Search over the pressure for a target lattice parameter a in AlIr (CsCl type)

For AlIr (CsCl type), the pressure required for a lattice parameter a of 2.974 Å within 0.002 Å is located by successive PBEsol runs in VASP. Calculations are available only at the following settings: 0, 2, 4, 6 and 8 GPa.

An initial run at 8 GPa gives 2.961 Å. The current value is too low. Since pressure usually shortens the lattice parameters, the next run uses 4 GPa and gives 2.975 Å.

As this is within tolerance of the target value, no further runs are needed. By interpolation, the setting for a value of exactly 2.974 Å is approximately 4.29 GPa.